Target: a product of resistivity and mean free path of 34.008 ×10⁻¹⁶ Ω m², within 1.000 ×10⁻¹⁶ Ω m², for one of 16 crystals that contain nitrogen. Calculations are done one at a time with PBE in VASP. Each candidate already has a calculated volume per atom. These are:

```
candidate	structure	volume per atom (Å³)
Hf2CrN3	P-3m1	10.7
Nb2CN	P4/mmm	11.0
ZrRuN2	P-6m2	11.2
Sc3InN	Pm-3m	17.9
CdNi3N	Pm-3m	11.5
TaNbCN	R3m	11.1
Zr2CrN3	I4/mmm	11.4
TiAlN	I-4m2	12.0
TaVN	P3m1	12.2
Ba2N	R-3m	35.4
Ta2NbN3	P-6	11.6
TaWN	P3m1	13.0
Ta2RuN3	P-62m	11.2
GaSbAsN	Pmm2	20.1
W2MoN3	P-6m2	10.3
Ti2CN	R-3m	9.9
```

Earlier results for crystals that contain nitrogen show that those with a larger volume per atom mostly have a larger product of resistivity and mean free path. This guides the choice.

1. Beginning with Ta2RuN3 gives 14.930 ×10⁻¹⁶ Ω m².
2. To bring the value up, GaSbAsN is chosen (volume per atom 20.1 Å³, larger). Result: 27.284 ×10⁻¹⁶ Ω m².
3. The result is below target. Next comes Ba2N, whose volume per atom is larger at 35.4 Å³, and it gives 34.378 ×10⁻¹⁶ Ω m².

Match found. The search ends with this crystal.